### Matching a required shear modulus within crystals that contain yttrium

The target is a shear modulus of 48 GPa, with a tolerance of 2 GPa, among 11 crystals that contain yttrium. Each candidate is calculated separately with SevenNet-0 in SevenNet.

The table lists the volume per atom for each candidate, as obtained in earlier calculations.

```
candidate     structure  volume per atom (Å³)
KYF4               R-3m                16.459
Y3InN4             R-3m                14.405
NaYF4              R-3m                14.422
CaYSbS           P4/mmm                27.567
LaY4P5             R-3m                23.763
Na3Y3Se5S            Cm                25.608
YIn3         Cu3Au type                25.219
Y4As3F3            P2/m                23.567
Y3ScZrHfO10          Cm                15.431
LaYTe2O2           Aea2                22.517
Y2TiNiO6         P2_1/c                11.485
```

For crystals that contain yttrium, earlier results link a larger volume per atom to a lower shear modulus in most cases. This is used to pick the next candidate. I started with KYF4 and got a shear modulus of 26 GPa. The result is below the target, so I moved to a crystal with a smaller volume per atom, namely Y2TiNiO6 at 11.485 Å³. It gives 68 GPa. Drawing a straight line through the last two results gives a volume per atom of roughly 13.854 Å³. The closest remaining match is Y3InN4 at 14.405 Å³, with a result of 61 GPa. To bring the value down, the next candidate has a larger volume per atom: Y3ScZrHfO10 (15.431 Å³). The result is 48 GPa. With this result inside the tolerance, the search is complete after four runs.